Searching crystals of three elements for a chosen band gap

The aim was to find, among 10 crystals of three elements, one whose band gap is 1.79 eV to within 0.20 eV, calculating candidates one after another with r2SCAN+D4 in VASP 6.6.1. The geometries used here come from earlier relaxations with PBEsol.

Below, each candidate is shown with its known mean atomic mass.

| candidate | structure | mean atomic mass (u) |
|---|---|---|
| LiClO4 | P4_2/nmc | 17.7 |
| Mg6AgAu | I4/mmm | 56.3 |
| K3Na5S4 | P-43m | 30.0 |
| Mg3H2Cl4 | I4/mmm | 24.1 |
| Ga4BiSb3 | Cc | 106.6 |
| Cu3AuO2 | R-3m | 69.9 |
| Cu2AgBr3 | I-4m2 | 79.1 |
| BaClF | P4/nmm | 63.9 |
| Al3InSb4 | Pm-3m | 85.4 |
| MgZn3O4 | Amm2 | 35.6 |

Among crystals of three elements, a higher mean atomic mass has mostly gone with a smaller band gap in earlier results, and this guides which candidate to try.

1. The search began with Cu3AuO2, with a result of 0.62 eV.
2. The result is under the target, so the next choice was Mg6AgAu, with its lower mean atomic mass of 56.3 u. It gives 0.00 eV.
3. With Mg6AgAu the value moved the wrong way, so the mean atomic mass is not the only factor at work, and we carried on with the remaining candidates. Since the result is too low, we chose MgZn3O4, whose mean atomic mass is lower at 35.6 u, and obtained 1.75 eV.

That is close enough to the target, 1.79 eV, and the search ends with this crystal after three runs.